### Identifying a crystal of specified longitudinal speed of sound among crystals of four elements

The task is to identify which of 11 crystals of four elements has a longitudinal speed of sound of 11.05 km/s, within 0.09 km/s. The longitudinal speed of sound is calculated with PET-OMat-S in UPET 0.3.1, one candidate at a time. The candidates and their volume per atom, as known from earlier calculations, are given in the table below.

```
candidate           volume per atom (Å³)
Hf4TiNbN6 (P3m1)                    11.2
Rb4MoSeS3 (R3m)                     35.4
Na2Zn2SeC (P4mm)                    18.3
HfTiCuAs3 (Pmm2)                    17.3
BeAl2SiN4 (I-42m)                    9.6
Co2NiPtSi8 (P2/m)                   13.7
HfTaAlN3 (P3m1)                     10.4
Co3Ni2IrRu2 (Pmmm)                  12.1
AlInCdO4 (R3m)                      12.7
In5Sb2AsP2 (Cm)                     30.9
Ta4Nb2CN2 (C2)                      13.8
```

Among crystals of four elements, a larger volume per atom has in earlier results mostly gone with a lower longitudinal speed of sound, and the selection is guided accordingly.

1. Starting with Ta4Nb2CN2, one obtains a longitudinal speed of sound of 5.60 km/s.
2. The value is below the target. A smaller volume per atom is therefore sought, and BeAl2SiN4 (9.6 Å³) is calculated next, giving 11.10 km/s.

This crystal therefore meets the target of 11.05 km/s, and the search concludes after two runs.